Finding the pressure at which Al2Cu (I4/mcm) reaches a target mean nearest-neighbour distance

For Al2Cu (I4/mcm), where does the mean nearest-neighbour distance hit 2.4664 Å, to within 0.0020 Å, as we vary the pressure? We find out with PET-OMAD-S in UPET. What we have to work with is a fixed set of settings, namely 0, 1.5, 3 and 6 GPa.

Beginning at 0 GPa, the result is 2.5096 Å. What we have so far is too high. Physics helps here: pressure usually brings the atoms closer together. Following that, the next setting is 1.5 GPa, and it gives 2.4980 Å. Drawing a straight line through the last two points puts the target near 5.6 GPa, so we go to 6 GPa, the closest available setting, and get 2.4673 Å. That is close enough, and with three runs made the search is finished.